Search over strain along [100] under uniaxial stress for a target density in PtRu11 (Pmm2)

Using tblite with GFN1-xTB, we locate the strain along [100] under uniaxial stress at which PtRu11 (Pmm2) reaches a density of 12.499 g/cm³ to within 0.008 g/cm³. The available settings are limited to -0.75, 0, +0.75 and +1.5 %.

At 0 %, the first calculation yields 12.548 g/cm³.

The current value is too high. Since stretching a crystal usually lowers its density, the next run uses +1.5 % and gives 12.446 g/cm³.

A straight line through the last two runs reaches the target at about +0.72 %. The nearest available setting is +0.75 %, which gives 12.496 g/cm³.

This value is within the tolerance, which ends the search.